Finding the strain along [111] under uniaxial stress that gives TiNiGe (half-Heusler) the minimum direct gap we want

To find the strain along [111] under uniaxial stress at which the minimum direct gap of TiNiGe (half-Heusler) comes to 1.258 eV (within 0.007 eV), I did a series of LDA calculations with GPAW 26.7.0. Only 0, +0.8, +1.6 and +2.4 % are available as settings for these runs.

Starting at 0 %, the calculation gave 1.352 eV. After the first result came back too high at an end of the range, the search could only go one way. +0.8 % was next in line and returned 1.306 eV. Drawing a straight line through the last two results puts the target near +1.63 %, so I went to the closest setting, +1.6 %, and got 1.259 eV. With that, the target of 1.258 eV is met within the tolerance, and the search is done.